From a set of 8 crystals that contain copper, a crystal with a band gap of 3.0 eV, within 0.1 eV, is to be found. For this, HSE06+D3 calculations in VASP 6.6.1 are carried out on one candidate after another.

The following table lists the candidates with their previously known mean atomic mass.

```
candidate        mean atomic mass (u)
CuCN (R3m)                      29.85
Cu2SnCl6 (R-3)                  50.94
CuAgC4N6 (Amm2)                 25.29
CuAgC4N6 (C2/m)                 25.29
CuC2N3 (Cmcm)                   21.60
Cu2GeCl6 (R-3)                  45.82
CuCN (P6mm)                     29.85
ZrCu2Cl6 (R-3)                  47.89
```

Among crystals that contain copper, earlier results indicate that a higher mean atomic mass mostly goes with a smaller band gap. The search uses this as a guide. The first candidate is Cu2SnCl6, with a calculated band gap of 2.3 eV. Because the result lies below the target, the choice falls on a crystal with a lower mean atomic mass, namely Cu2GeCl6 (45.82 u). The calculated value is 2.1 eV. The result for Cu2GeCl6 departs from the expected trend and lies further from the target. This indicates that the mean atomic mass alone does not govern the outcome. The search proceeds nonetheless. As the value is too low, a candidate with a lower mean atomic mass is selected, namely CuCN (P6mm), with 29.85 u. Its result is 3.0 eV. The result matches the target of 3.0 eV within the tolerance, so this crystal is the one sought, found after three runs.